Which of 10 crystals of space group P4/mmm has a longitudinal speed of sound of 2.70 km/s, to within 0.10 km/s? To answer this, the longitudinal speed of sound is calculated candidate by candidate with PET-OMAD-S, using UPET. For each candidate, the mean nearest-neighbour distance is already known from previous calculations, as the table shows.

| candidate | mean nearest-neighbour distance (Å) |
|---|---|
| Cs2AgSbI6 | 3.15 |
| Al2CuIr | 2.57 |
| Re3MoO12 | 1.87 |
| LuTiH4 | 1.96 |
| VPt | 2.67 |
| RhRe | 2.66 |
| ZnPt | 2.65 |
| HfTi | 2.96 |
| VWSi2Ge2 | 2.56 |
| CsRbH2 | 3.05 |

Among crystals of space group P4/mmm, a larger mean nearest-neighbour distance has in earlier results mostly gone together with a lower longitudinal speed of sound. The search uses this to decide which candidate to try.

We begin with Cs2AgSbI6, and the calculation gives 2.52 km/s. Since the result lies below the target, we turn to a crystal with a smaller mean nearest-neighbour distance, namely CsRbH2 at 3.05 Å. It gives 2.73 km/s. The crystal therefore matches the target within the tolerance and is the one the search was looking for.